This entry tracks a search over share of K replaced by Cs for KBr (CsCl type). The target is an electronic permittivity of 2.90 within 0.01, and each run uses PBE in VASP. Only 0, 25, 50, 75 and 100 % are available as settings for the runs.

The search starts at 0 %, which gives 2.82. Since the opening run already used the extreme setting and fell short, the search can only move one way from here. Running 25 % next: 2.84. Drawing a straight line through the two latest results puts the target at about 100 %, so 100 % is used as the nearest available setting. Result: 2.93. Fitting a straight line to the last pair of runs points to about 75 %. At 75 %, the nearest setting on offer, the result is 2.90. This meets the tolerance. Search finished.

The table below collects every run so far, in order of execution.

```
share replaced (%),electronic relative permittivity
0,2.82
25,2.84
100,2.93
75,2.90
```